The search seeks, among 13 crystals that contain indium, one with a minimum optical phonon frequency of 50 cm⁻¹ to within 6 cm⁻¹, calculating each candidate in turn with PBEsol in VASP.

From earlier calculations, the candidates have the following bulk moduli.

| candidate | structure | bulk modulus (GPa) |
|---|---|---|
| AlIn4Sb5 | Imm2 | 43.4 |
| Al3InO6 | R3 | 214.0 |
| In4Sb3P | P-4m2 | 47.0 |
| In4Sb3P | Pmm2 | 47.1 |
| AlIn2Sb3 | P3m1 | 46.2 |
| LiInSe2 | P-4m2 | 35.6 |
| YInAu2 | Heusler | 106.6 |
| YGaIn2N4 | Pm | 136.2 |
| GaInB2N4 | I-4 | 246.4 |
| AlInSbP | Pmm2 | 59.7 |
| ScGa2InO6 | P3m1 | 178.7 |
| InCuAg | I4mm | 102.2 |
| AlIn3Sb2As2 | C2 | 51.2 |

In earlier results for crystals that contain indium, those with a higher bulk modulus mostly showed a higher minimum optical phonon frequency. Candidates are chosen with this in mind. AlInSbP is taken first and gives 63 cm⁻¹. Too high, so the search turns to a lower bulk modulus, choosing AlIn4Sb5 (43.4 GPa), which gives 35 cm⁻¹. The last two results, joined by a straight line, point to a bulk modulus near 52.1 GPa. Among those left, AlIn3Sb2As2 at 51.2 GPa is closest, and it gives 46 cm⁻¹. The search ends here, as this crystal fulfils the requirement.